**Which pressure gives the target volume per atom in Sc2Ge2O7 (C2/m)**

The question is what pressure brings the volume per atom of Sc2Ge2O7 (C2/m) to 11.440 Å³, give or take 0.060 Å³. It is settled by CHGNet 0.3.0+D3(BJ) calculations in the chgnet package. Calculations are limited to 0, 3, 6, 9 and 12 GPa.

At 0 GPa, the first calculation gives 12.617 Å³. 3 GPa is tried next because the value so far is too high and pressure lowers the volume per atom. The result is 12.324 Å³. On a linear estimate the target lies at about 12.1 GPa. The nearest setting that can be used is 12 GPa. It gives 11.461 Å³. That meets the target of 11.440 Å³ within the tolerance, so no further runs are needed.